This section identifies a crystal among 10 crystals of space group Aem2 whose lattice parameter a equals 8.67 Å within 0.04 Å. Each candidate is calculated in turn with HSE06 in VASP.

We list the known mean atomic mass of the candidates below.

```
candidate   mean atomic mass (u)
Cu2HgSnTe4                   120
ZnCu2GeS4                     49
CdCu2GeS4                     55
Zn2GaAgS4                     55
Zn2AlCuTe4                    91
Mg2AlAgS4                     39
CdCu2SiTe4                    97
MgIn2SnAs4                    84
MgAg2SnTe4                   109
MgGa2SiAs4                    61
```

We select candidates using earlier results for crystals of space group Aem2, in which a higher mean atomic mass mostly accompanies a larger lattice parameter a.

MgGa2SiAs4 comes first, with a calculated lattice parameter a of 8.03 Å. Since the result is too low, the next candidate has a higher mean atomic mass. Zn2AlCuTe4 (91 u) gives 8.62 Å. A straight line through the last two results puts the target at a mean atomic mass of about 94 u. Of the remaining candidates, CdCu2SiTe4 comes closest (97 u) and gives 8.66 Å. The value matches the target of 8.67 Å within the tolerance, so this crystal ends the search after three runs.